# Finding the pressure that gives ZnSO4 (F-43m) its target volume per atom

We want the pressure at which the volume per atom of ZnSO4 (F-43m) comes to 18.98 Å³, give or take 0.06 Å³. Calculations with vdW-DF-cx in Quantum ESPRESSO should tell us. We can run the calculations at 0, 1.5, 3, 4.5 and 6 GPa and at no other settings.

We start at 0 GPa and get 19.96 Å³.
So far the result is too high. We know that pressure lowers the volume per atom, so that points to 1.5 GPa as the next setting. It gives 19.59 Å³.
From the last two runs, a linear estimate lands at about 4.0 GPa. The closest setting we can use is 4.5 GPa. Result: 18.95 Å³.
That is inside the tolerance, so the search stops here after three runs.